### Screening films that contain indium by surface energy

I searched 14 films that contain indium for a surface energy of 0.571 J/m², allowing 0.050 J/m². The calculations were made with r2SCAN in VASP, one candidate after another. For each candidate, the mean nearest-neighbour distance has been calculated previously and is given in the following table.

| candidate | crystal structure | film | mean nearest-neighbour distance (Å) |
|---|---|---|---|
| Al2InSb2As(010) | Cm | 8.7 Å | 2.552 |
| AlInBSb3(010) | Cm | 8.3 Å | 2.434 |
| In3Sb2As(100) | I-4m2 | 4.5 Å | 2.703 |
| Al2In(11-20) | CdI2 type | 7.5 Å | 2.807 |
| InSb(110) | zinc blende | 7.0 Å | 2.836 |
| LiInO2(110) | I4_1/amd | 6.1 Å | 1.938 |
| GaInSbP(11-20) | P3m1 | 6.3 Å | 2.494 |
| AlIn2As3(100) | I-4m2 | 8.4 Å | 2.537 |
| AlIn2As2P(010) | Imm2 | 6.2 Å | 2.520 |
| InAs(110) | zinc blende | 10.8 Å | 2.630 |
| Al3InN4(010) | Cm | 8.0 Å | 1.874 |
| In2O3(100) | C2/m | 11.6 Å | 2.089 |
| GaIn2Te2Se(11-20) | P3m1 | 4.2 Å | 2.740 |
| In3AsPN(010) | Cm | 8.1 Å | 2.275 |

The search was guided by a trend seen in earlier results for films that contain indium, namely that a larger mean nearest-neighbour distance mostly comes with a lower surface energy.

Starting with In3Sb2As(100), I obtained a surface energy of 0.395 J/m². Since this falls short of the target, I turned to a crystal with a smaller mean nearest-neighbour distance, namely InAs(110) (2.630 Å), and obtained 0.578 J/m². This crystal is therefore the one sought, found after two runs.